To find the biaxial strain in the (11-20) plane giving SiSn (P3m1) a strain normal to the plane of -1.8 % (tolerance 0.2 %), a series of GFN1-xTB calculations was run in tblite. Only the settings -2, -1, +1 and +2 % can be run.

The first run, at -2 %, gives 2.1 %. A crystal that is stretched in a plane usually gets thinner across it, and the value so far is too high. The next run accordingly uses -1 % and yields 1.0 %. The linear estimate is +1.5 %. The next run is therefore at +2 %, and it gives -1.8 %. This meets the target of -1.8 % within the tolerance, and the search stops here.